Setting the pressure for a given volume per atom of ZnO (wurtzite)

The question is at which pressure the volume per atom of ZnO (wurtzite) reaches 10.989 Å³, within 0.040 Å³. It is answered by Tersoff calculations in LAMMPS. No settings other than 0, 4, 8 and 12 GPa are accessible for the runs.

A starting run at 0 GPa yields 11.792 Å³. It is known that pressure lowers the volume per atom. With the current value too high, the search was therefore moved to 4 GPa, which gave 11.490 Å³. A straight line through the last two runs reaches the target at about 10.6 GPa. The nearest available setting, 12 GPa, gives 10.988 Å³. The target of 10.989 Å³ is reached within the tolerance. No further settings were tried.

All runs described above are listed in the table below, in the order in which they were carried out.

| pressure (GPa) | volume per atom (Å³) |
|---|---|
| 0 | 11.792 |
| 4 | 11.490 |
| 12 | 10.988 |